# Candidate search for a specified ionisation energy among films that contain zirconium

Calculations with SCAN in VASP were run on one candidate at a time to find which of 8 films that contain zirconium had an ionisation energy of 6.032 eV, within 0.090 eV. The geometries had been relaxed with a different method, r2SCAN, prior to these calculations.

Earlier calculations had already given band gap for every candidate. These values are listed below.

```
candidate,crystal structure,film,band gap (eV)
ZrHfTi2O8(010),Imm2,10.1 Å,2.101
ZrHfS4(100),I-4m2,7.6 Å,1.067
ZrSiSe(100),P4/nmm,7.2 Å,0.211
ZrSiGe2O8(010),Cmmm,9.6 Å,2.372
ZrCoBi(110),half-Heusler,4.4 Å,0.319
ZrSeS(110),Imma,10.7 Å,0.866
Zr2HfS6(0001),P-3m1,8.7 Å,0.963
ZrTiO4(001),P2_1,5.1 Å,3.104
```

Among films that contain zirconium, a larger band gap had mostly gone with a higher ionisation energy in earlier results, and the choice was guided by this.

The first calculation, for ZrSiSe(100), gave 4.865 eV.

Since the last result fell short of the target, ZrHfS4(100) was tried next, as its band gap of 1.067 eV was larger. It gave 5.988 eV.

Its result lay close enough to the target of 6.032 eV, so this was the crystal that was looked for.